We want the pressure at which YScAl2N4 (Cmmm) has a change in volume per atom of −5.949 %, to within 0.300 %, and we find it with PET-MAD-S 1.6 calculations in UPET. The choice is limited to the settings that can actually be calculated, namely 4, 8, 12 and 16 GPa.

At 16 GPa, the first calculation comes out at −6.580 %. The opening run sat at one end of the range of settings, and its value was too low. With only one direction left to explore, we move to 8 GPa, which produces −3.578 %. With the target caught between 8 GPa and 16 GPa, 12 GPa is the natural next step. It gives −5.141 %. No setting hits the target. The target of −5.949 % lies between the results for 12 GPa and 16 GPa, two neighbouring settings, yet neither comes within the tolerance. The closest is 16 GPa, at −6.580 %. A straight line between the two results would reach the target at about 14.2 GPa.

Here is the full list of runs, set out in the order in which they were made.

| pressure (GPa) | change in volume (%) |
|---|---|
| 16 | −6.580 |
| 8 | −3.578 |
| 12 | −5.141 |